Among 9 crystals that contain cobalt, a crystal with a density of 4.92 g/cm³, within 0.20 g/cm³, was sought by calculating the density of one candidate after another with PBE in the unnamed plane-wave code.

The mean atomic mass of each candidate is already known and is listed in the following table.

| candidate | structure | mean atomic mass (u) |
|---|---|---|
| Co3NiSi4 | R3 | 43.5 |
| CoSi2 | I4/mmm | 38.4 |
| Al6CoNi5 | P4/mmm | 42.9 |
| Co3Ru2Si5 | P4/mmm | 51.9 |
| CoTeH | P6_3/mmc | 62.5 |
| Na4MgCo2O6 | P1 | 25.4 |
| AlCo | CsCl type | 43.0 |
| Co2W | P-62m | 100.6 |
| Na3CoMo | Pm-3m | 44.8 |

Among crystals that contain cobalt, a higher mean atomic mass has in earlier results mostly gone with a higher density, which served as a guide in choosing the next candidate.

The first candidate is Na3CoMo, whose density comes out as 1.86 g/cm³. Too low a value calls for a higher mean atomic mass, so CoTeH, with 62.5 u, follows and gives 8.00 g/cm³. According to a linear estimate, the target corresponds to a mean atomic mass of about 53.6 u. The candidate closest to this among those left is Co3Ru2Si5 (51.9 u), with a result of 7.46 g/cm³. The search ended without a match. Taken together, the results and the rule that guided the search place the sought crystal at a mean atomic mass between 44.8 u and 51.9 u, yet none of the remaining candidates falls within that interval. The closest value obtained was that of Co3Ru2Si5, at 7.46 g/cm³.